Among 13 crystals of three elements, I looked for one with a lattice thermal conductivity at 300 K of 5.2 W/(m K) within 0.9 W/(m K), calculating the lattice thermal conductivity at 300 K with PBEsol in the unnamed code for one candidate at a time. The following table gives the previously calculated transverse speed of sound for each candidate.

| candidate | transverse speed of sound (km/s) |
|---|---|
| Al5InP6 (P3m1) | 3.82 |
| Hg4SeS3 (Pmm2) | 1.40 |
| ScInO3 (R32) | 3.51 |
| Ba3SeS2 (P-3m1) | 2.30 |
| Al5InP6 (C222) | 3.89 |
| CaIn2O4 (spinel) | 2.65 |
| Ca2Nb2O7 (C2/m) | 2.87 |
| In5Sb4As (R3m) | 1.93 |
| Ga2InSb3 (Imm2) | 2.17 |
| Zn5Te2Se3 (R3m) | 2.18 |
| MgSiO3 (R3c) | 6.11 |
| Cu3SbTe4 (I-42m) | 1.72 |
| Sr3SeS2 (P-3m1) | 2.83 |

Earlier results for crystals of three elements show that those with a higher transverse speed of sound mostly have a higher lattice thermal conductivity at 300 K. I used this trend to guide the choice of candidates.

The first candidate was Hg4SeS3, for which I obtained a lattice thermal conductivity at 300 K of 1.0 W/(m K). This is too low, so I turned to a crystal with a higher transverse speed of sound: In5Sb4As, whose transverse speed of sound is 1.93 km/s. It gave 9.0 W/(m K). A straight line through the last two results puts the target at a transverse speed of sound of about 1.68 km/s. Of the remaining candidates, Cu3SbTe4 comes closest, at 1.72 km/s, and it gave 5.0 W/(m K). This matches the target of 5.2 W/(m K) within the tolerance, so the search ended here after three runs.